Which of 9 crystals of space group C2/m reaches an effective hole mass of 0.4 mₑ, within 0.1 mₑ? We answer this with PBEsol in GPAW, calculating one candidate at a time.

From earlier calculations, the minimum direct gap of every candidate is known:

| candidate | minimum direct gap (eV) |
|---|---|
| Hf3SiO8 | 2.70 |
| HfSiGe4N8 | 0.96 |
| Cs2SiSe3 | 2.24 |
| YS2 | 1.98 |
| LaTaPb2O6 | 1.86 |
| KY2AgO4 | 2.47 |
| TaPb2BiO6 | 2.06 |
| Zn2As2O7 | 2.29 |
| NaSc2AgO4 | 2.83 |

Among crystals of space group C2/m, a larger minimum direct gap mostly goes with a larger effective hole mass, according to earlier results. The search uses this to pick candidates.

For LaTaPb2O6, the first candidate, the calculation yields 0.8 mₑ. Since the value is too high, we move to a smaller minimum direct gap and calculate HfSiGe4N8 (0.96 eV), which yields 0.4 mₑ. That matches the target of 0.4 mₑ within the tolerance, and the search ends after two runs.